## Finding the biaxial strain in the (0001) plane at which SiGeSn3 (R3m) has a given volume per atom

Find the biaxial strain in the (0001) plane for which the volume per atom of SiGeSn3 (R3m) equals 29.9 Å³, within 0.1 Å³. The calculations use PET-OMat-S and run in UPET 0.3.1. The runs can be done at -3, -2, -1 and 0 %. No other settings are possible.

We start at 0 %. The result is 30.5 Å³.

We have a value that is too high. It is known that stretching a crystal usually gives it more volume. This points to -1 % as the next setting. That run gives 30.0 Å³.

This is within the tolerance, so the search ends.